Goal: find the biaxial strain in the (10-10) plane at which the minimum direct gap of AlIn3O6 (R3) equals 2.05 eV to within 0.01 eV. Method: LDA calculations in Quantum ESPRESSO. The available settings are -2, -1, 0, +1 and +2 %. Values between them cannot be run.

The first setting tried is 0 %, which gives 2.00 eV.

This is too low. One run does not show which direction to go, so a second run is made at -1 %. It gives 2.05 eV.

This is within the tolerance, so the search ends.